We look for the share of Y replaced by Lu that gives YN (rock salt) a Young's modulus of 343.5 GPa, within 3.0 GPa. Each run is a PBE calculation in Quantum ESPRESSO. Runs were possible at a fixed set of settings only. These were 0, 25, 50 and 100 %.

We start at 50 %. The result is 313.6 GPa. That is too low. One run does not show which way to go, so we try 0 %. It gives 289.9 GPa. Wrong direction. We switch to 100 % and get 344.7 GPa. This is close enough to the target of 343.5 GPa. The search stops after three runs.